The question was at which share of Ta replaced by V the lattice parameter a of Ta2NbN3 (P-62m) reaches 5.2399 Å, to within 0.0100 Å. I've tried to answer it with PBE calculations in SIESTA. Bear in mind that the only settings available for runs are 0, 25, 50, 75 and 100 %.

A first calculation at 100 % came out at 5.0396 Å. The first run used a setting at one end of the range, and its result was too low. That leaves only the settings on one side, so I tried 50 % next, which gave 5.1450 Å. Drawing a straight line through the last two results gives about 5 % for the target. The closest setting I could use was 0 %, and there the result was 5.2387 Å. That falls within the tolerance, so no further runs were needed.